The task is to find, among 13 crystals that contain aluminium, one with a minimum direct gap of 2.15 eV within 0.09 eV. Candidates are calculated one by one with LDA in GPAW 26.7.0.

The following table lists the formation energy for every candidate, taken from earlier calculations.

| candidate | structure | formation energy (eV/atom) |
|---|---|---|
| NaAlS2 | I4_1/amd | −1.1961 |
| Al3GaSb4 | I-42m | −0.1512 |
| AlGaIn2Sb4 | P-42m | −0.1098 |
| YScAl2O6 | I-42m | −3.5882 |
| AlCdPS | R3m | −0.6719 |
| ScAl2GaN4 | P3m1 | −1.4562 |
| Al2InSbP2 | I-4m2 | −0.2920 |
| Al2HgS4 | I-4 | −0.9527 |
| Ga3AlAs4 | Cm | −0.3406 |
| Al3As2P | P3m1 | −0.5099 |
| GaAlP2 | P-4m2 | −0.4971 |
| AlCuS2 | I-42d | −0.9411 |
| Al3Ga5Se8 | P3m1 | −0.6057 |

Earlier results for crystals that contain aluminium show that those with a higher formation energy mostly have a smaller minimum direct gap. This guides the choice among the candidates.

First comes YScAl2O6. Its minimum direct gap is 2.98 eV. The result is too high. A crystal with a higher formation energy follows, ScAl2GaN4 at −1.4562 eV/atom, and gives 3.10 eV. The result for ScAl2GaN4 moved away from the target, against the rule of thumb, so the formation energy is not all that counts. Since the value lies above the target, GaAlP2 is chosen next for its higher formation energy of −0.4971 eV/atom. It yields 1.54 eV. A linear estimate from the last two results points to a formation energy of about −0.8721 eV/atom. The closest remaining candidate is AlCuS2, at −0.9411 eV/atom, which gives 1.86 eV. A straight line through the two latest results gives about −1.3435 eV/atom for the formation energy. The nearest candidate left, NaAlS2 at −1.1961 eV/atom, gives 2.53 eV. A straight line through the last two results puts the target at a formation energy of about −1.0515 eV/atom. Of the crystals left, Al2HgS4 comes nearest (−0.9527 eV/atom) and gives 2.21 eV. Its result meets the target of 2.15 eV within the tolerance, and the search among the crystals ends.